### Finding a target density within crystals of space group Pm-3m

Goal: a density of 6.9 g/cm³, with a tolerance of 0.2 g/cm³. Candidates: 9 crystals of space group Pm-3m. Method: PBEsol in the unnamed code, one crystal per run. For all candidates, the mean atomic mass is available beforehand:

\begin{tabular}{lr}
\hline
candidate & mean atomic mass (u) \\
\hline
Al & 27.0 \\
Mn3SiN & 41.4 \\
Tl & 204.4 \\
Ag3SI & 96.5 \\
Au & 197.0 \\
Ti3InN & 54.5 \\
Mn3SnN & 59.5 \\
Mn3GeN & 50.3 \\
Pd & 106.4 \\
\hline
\end{tabular}

In earlier results on crystals of space group Pm-3m, mean atomic masses and densities mostly rise together: a higher mean atomic mass, a higher density. That guides the choice.

To begin, Mn3GeN was calculated. It gives 8.1 g/cm³.

To bring the value down, the next candidate has a lower mean atomic mass: Al (27.0 u). It returns 2.3 g/cm³.

The last two points suggest, on a straight line, a mean atomic mass of about 45.5 u. With 41.4 u, Mn3SiN is the closest remaining choice, giving 6.9 g/cm³.

That matches 6.9 g/cm³ within the tolerance, so this is the crystal.